The ionisation energy across films that contain antimony and how to locate a target value

Which of these 11 films that contain antimony has an ionisation energy of 5.02 eV, within 0.02 eV? We calculate the ionisation energy with r2SCAN in GPAW 26.7.0, one candidate at a time.

Before starting, it helps to look at what is already known. The band gap of each candidate has been calculated before and is given below.

| candidate | crystal structure | film | band gap (eV) |
|---|---|---|---|
| In3SbAs2(100) | I-4m2 | 4.4 Å | 1.34 |
| InSb(110) | zinc blende | 4.7 Å | 1.30 |
| Ga2SbAs(11-20) | P3m1 | 4.2 Å | 1.80 |
| In2SbAs(11-20) | R3m | 8.9 Å | 1.01 |
| In5Sb3P2(100) | Imm2 | 6.6 Å | 0.61 |
| Al4SbAs2P(11-20) | P3m1 | 4.1 Å | 2.15 |
| Ga2InSb3(100) | I-4m2 | 8.8 Å | 0.74 |
| Al4GaSb5(100) | Imm2 | 8.7 Å | 1.02 |
| Al2InSb3(11-20) | P3m1 | 4.4 Å | 1.66 |
| AlSb(110) | zinc blende | 13.1 Å | 0.97 |
| AlIn2Sb2As(010) | Imm2 | 6.6 Å | 0.52 |

For films that contain antimony, earlier results give a useful rule: the band gap and the ionisation energy mostly rise together, so a larger band gap points to a higher ionisation energy. We let this guide the search.

Our first calculation is for Al2InSb3(11-20), with a result of 5.28 eV.

To bring the result down, we pick a crystal with a smaller band gap, namely InSb(110) at 1.30 eV. The calculation gives 5.01 eV.

InSb(110) meets the target with 5.01 eV, after two runs.